### Number of layers required for a target energy above the bulk in PtSe2 (CdI2 type)

This record addresses the following question: at which number of layers does the energy above the bulk of PtSe2 (CdI2 type) reach 0.727 J/m², within 0.002 J/m²? The answer is determined by calculations with PBE+D3(BJ) in VASP 6.6.1. The search is restricted to the computed settings, namely 1, 2, 3 and 5 layers.

The search begins at 2 layers, where the result is 0.708 J/m².

The value is lower than required. A second run, at 1 layer, is needed to see which way it changes, and it gives 0.649 J/m².

The change went in the wrong direction. The search therefore turns to 5 layers, which gives 0.733 J/m².

The target lies between the results at 2 layers and 5 layers, so the next run is made at 3 layers, between them. It gives 0.727 J/m².

The result is close enough to 0.727 J/m², so no further runs are needed. The search took four runs.

The following table gives all runs described above, in the order in which they were made.

```
layers  energy above the bulk (J/m²)
2                              0.708
1                              0.649
5                              0.733
3                              0.727
```